Calculations with PBE in VASP were run one candidate at a time to find which of 8 crystals with the spinel structure that contain sulfur gives an effective electron mass of 0.21 mₑ within 0.02 mₑ. The band gap of each candidate was already known from earlier calculations and is listed below.

<table>
<tr><th>candidate</th><th>band gap (eV)</th></tr>
<tr><td>Lu2HgS4</td><td>0.370</td></tr>
<tr><td>CaLu2S4</td><td>2.685</td></tr>
<tr><td>La2CdS4</td><td>1.143</td></tr>
<tr><td>ZnIn2S4</td><td>1.114</td></tr>
<tr><td>In2CdS4</td><td>1.034</td></tr>
<tr><td>CaSc2S4</td><td>1.961</td></tr>
<tr><td>CaAl2S4</td><td>2.489</td></tr>
<tr><td>Lu2CdS4</td><td>1.222</td></tr>
</table>

Earlier results for crystals with the spinel structure that contain sulfur showed that those with a larger band gap mostly had a larger effective electron mass. This trend was used to choose the next candidate. The first candidate was CaLu2S4, with an effective electron mass of 0.50 mₑ. Too high. The next candidate, Lu2CdS4, had a smaller band gap (1.222 eV) and gave 0.22 mₑ. This crystal matched the requirement, and the search ended after two runs.